A series of LDA calculations with CP2K was used to identify the biaxial strain in its plane at which the maximum zone-centre phonon frequency without LO shift of Sb2Te2Se (single layer) comes to 183.21 cm⁻¹, within 0.80 cm⁻¹. Calculations are available only at the following settings: 0, +1.2, +2.4 and +3.6 %.

The first run, at +3.6 %, gives 171.80 cm⁻¹. A value below the target at the limiting setting restricted the search to the settings on the opposite side. Accordingly, +2.4 % was chosen for the second run, and it gave 177.37 cm⁻¹. Drawing a straight line through the two most recent runs gives an estimate of about +1.1 %. The nearest setting available is +1.2 %, which yields 182.93 cm⁻¹. The result is within the tolerance, so no further runs were required.